Screening crystals of space group I4/mmm for a target mean nearest-neighbour distance

Target: a mean nearest-neighbour distance of 1.61 Å, within 0.04 Å, among 11 crystals of space group I4/mmm. Candidates are calculated one at a time with AM05 in SIESTA 5.4.2. The table lists the mean atomic mass of each candidate, known beforehand.

\begin{tabular}{lr}
\hline
candidate & mean atomic mass (u) \\
\hline
Li2CN2 & 11 \\
TaW5Mo2 & 162 \\
FeNi2 & 58 \\
CaLi2 & 18 \\
Li2GeN2 & 23 \\
YAl4N5 & 27 \\
Sr2AgO4 & 50 \\
CaAl2 & 31 \\
SrPd2Ge2 & 89 \\
Hf2Cu & 140 \\
Li2SiN2 & 14 \\
\hline
\end{tabular}

The choice relies on earlier results for crystals of space group I4/mmm: where the mean atomic mass is higher, the mean nearest-neighbour distance is mostly larger.

1. Starting with Li2SiN2, the calculation gives 1.81 Å.
2. A candidate with a lower mean atomic mass should bring the value down. The next one is Li2CN2, whose mean atomic mass is 11 u, and it gives 1.59 Å.

This is the crystal that was sought. The search ends.